We look for a shear modulus of 87.0 GPa, within 3.0 GPa, among 13 crystals of space group P4/m. The shear modulus is calculated with PBEsol in the unnamed plane-wave code, one candidate at a time.

First, the formation energy of every candidate. Earlier calculations give these values:

```
candidate  formation energy (eV/atom)
Li2WPbO6                      -1.6559
Ta2Al3                        -0.2359
BaSrCa8                        0.0178
Li2WGeO6                      -1.9760
Li2ZrWO6                      -2.4878
Li2NbSbO6                     -2.0542
Li2WSiO6                      -2.2716
Ta2Ga3                        -0.1899
Li2TaNbO6                     -2.5992
Li2WSnO6                      -1.9620
Ta2In3                         0.2276
VCrNi8                        -0.1129
Ti4NbRu5                      -0.6484
```

We can lean on earlier results for crystals of space group P4/m. In those, crystals with a higher formation energy mostly had a lower shear modulus. The choice follows this trend.

First candidate: BaSrCa8. Its shear modulus is 7.2 GPa. That is too low. So next we pick a crystal with a lower formation energy: Li2ZrWO6, at -2.4878 eV/atom. It gives 85.2 GPa. That is close enough to 87.0 GPa. This crystal is the one we wanted.